# Finding the biaxial strain in the (0001) plane that gives ScGaCu2O4 (P-3m1) a chosen maximum zone-centre phonon frequency without LO shift

This search looks for the biaxial strain in the (0001) plane that gives ScGaCu2O4 (P-3m1) a maximum zone-centre phonon frequency without LO shift of 748.26 cm⁻¹, to within 1.00 cm⁻¹. Each run is an r2SCAN calculation in the unnamed code. Calculations are available only at -3, -1.5, 0, +1.5 and +3 %.

The first run, at 0 %, gives 752.73 cm⁻¹. The value is above the target. The direction is not yet known, so a second run follows at -1.5 %. The result is 757.95 cm⁻¹. A straight line through the last two runs reaches the target at about +1.3 %. The nearest available setting is +1.5 %. It gives 747.81 cm⁻¹. The result lies within the tolerance. No further runs were needed.